## Finding a crystal with a chosen Fermi velocity among crystals of space group I-4m2

Our task is to find, among 12 crystals of space group I-4m2, a crystal with a Fermi velocity of 3.84 ×10⁵ m/s, within 0.40 ×10⁵ m/s. Each candidate gets its own PBEsol calculation in CP2K. Earlier calculations already give the volume per atom of each candidate, so we list them here.

| candidate | volume per atom (Å³) |
|---|---|
| TaGe | 17.84 |
| NbAl2Pt | 15.61 |
| TlAgSe2 | 24.29 |
| NbAl2Ir | 15.27 |
| TiGe | 17.01 |
| SiPb | 24.30 |
| TlAuSe2 | 24.80 |
| GaSi | 16.74 |
| NbAl2Ni | 14.55 |
| TiSi | 15.62 |
| NbAl2Co | 14.32 |
| InSi | 20.94 |

For crystals of space group I-4m2, earlier results tell us something useful: when the volume per atom is larger, the Fermi velocity is mostly higher too. So we let the volume per atom steer the search. Our first calculation, for GaSi, gives a Fermi velocity of 11.73 ×10⁵ m/s. That is too high, so we pick a crystal with a smaller volume per atom: NbAl2Co, at 14.32 Å³, which gives 2.61 ×10⁵ m/s. A straight line through the last two results aims at a volume per atom near 14.65 Å³. So we run NbAl2Ni, whose volume per atom of 14.55 Å³ is the closest left, and get 2.90 ×10⁵ m/s. Since we're below the target, we try NbAl2Pt, with its larger volume per atom of 15.61 Å³. It gives 3.28 ×10⁵ m/s. Too low. We move to a larger volume per atom and take TiSi, whose volume per atom is 15.62 Å³. It gives 4.03 ×10⁵ m/s. This crystal meets 3.84 ×10⁵ m/s, and we need to look no further.